# Search over pressure for a target minimum direct gap of Be2C (antifluorite)

At which pressure does the minimum direct gap of Be2C (antifluorite) reach 4.207 eV, within 0.008 eV? Calculations with PBE in Elk 10.4.9 answer this. The geometries come from an earlier relaxation with PBEsol. Results can be obtained at 0, 5, 10, 15 and 20 GPa only.

The first run, at 0 GPa, gives 4.162 eV.

At the extreme setting of the first run, the value is too low. This leaves settings on one side only. The search moves to 5 GPa. It gives 4.205 eV.

This matches the target of 4.207 eV within the tolerance. The search stops here.